# Search over the pressure for a specified band gap in Sc2TiPbO6 (R32)

This workflow searches for the pressure that brings the band gap of Sc2TiPbO6 (R32) to 1.687 eV (tolerance 0.010 eV). Each run is an r2SCAN calculation in VASP 6.6.1. Runs are possible at 0, 3, 6 and 9 GPa and at no other setting.

We start at 6 GPa, which gives 1.601 eV.

Too low. A single run cannot indicate the direction of change, so we try 9 GPa next, which gives 1.556 eV.

Drawing a straight line through the two most recent points suggests about 0.3 GPa. The closest setting that can be used is 0 GPa, yielding 1.712 eV.

The target lies between the results at 0 GPa and 6 GPa, so the next run is at 3 GPa, between the two. It gives 1.652 eV.

The workflow reports no suitable setting. The target, 1.687 eV, falls between the results of the adjacent settings 0 GPa and 3 GPa, and neither is within the tolerance. 0 GPa is the closer, giving 1.712 eV. A linear estimate puts the crossing at about 1.2 GPa.

For reference, the runs are tabulated below in the sequence in which they were made.

```
pressure (GPa),band gap (eV)
6,1.601
9,1.556
0,1.712
3,1.652
```